This search looked for a crystal among 9 films with (10-10) faces with a maximum atomic spin moment of 1.77 μB, within 0.05 μB. The maximum atomic spin moment was computed one candidate at a time, with PBEsol in VASP.

The table below lists the density of states near the Fermi level of each candidate, taken from earlier calculations.

| candidate | crystal structure | film | DOS within 0.2 eV of the Fermi level (states/eV per atom) |
|---|---|---|---|
| CoCu(10-10) | NiAs type | 6.4 Å | 0.98 |
| Al6Co2NiRu3(10-10) | P-3m1 | 3.6 Å | 0.88 |
| FeGe(10-10) | – | 7 Å, Ge at the surface | 0.86 |
| TiCrSb2(10-10) | – | 14 Å, Sb at the surface | 0.58 |
| CoAg(10-10) | R-3m | 5.4 Å | 1.19 |
| Co2Rh(10-10) | P-3m1 | 6.7 Å | 1.34 |
| CrPdSb2(10-10) | – | 7 Å, Sb at the surface | 0.55 |
| MnSb(10-10) | NiAs type | 6.9 Å | 0.59 |
| Co(10-10) | hcp | 8.5 Å | 0.94 |

The choice was guided by earlier results for films with (10-10) faces, in which a higher density of states near the Fermi level was mostly found together with a smaller maximum atomic spin moment.

I started with FeGe(10-10), which gave 2.11 μB. To bring the value down, a candidate with a higher density of states near the Fermi level was needed. The choice was CoCu(10-10), at 0.98 states/eV per atom, and its result was 1.68 μB. A linear estimate from the last two results placed the target at a density of states near the Fermi level of about 0.95 states/eV per atom. The nearest candidate left was Co(10-10) (0.94 states/eV per atom), which gave 1.78 μB. This was the crystal that was being looked for, so the search ended.